### Biaxial strain in the (11-20) plane and the volume per atom of NbN (WC type)

The task is to find the biaxial strain in the (11-20) plane at which the volume per atom of NbN (WC type) reaches 10.83 Å³, within 0.02 Å³. PBE calculations in CP2K 2026.2 provide the answer. We can run calculations only at -0.75, 0, +0.75 and +1.5 %.

A first calculation at +0.75 % returns 11.06 Å³. The current result is too high, and stretching a crystal usually gives it more volume. The search therefore tries -0.75 % next and obtains 10.83 Å³. That result meets the tolerance, and the search ends after two runs.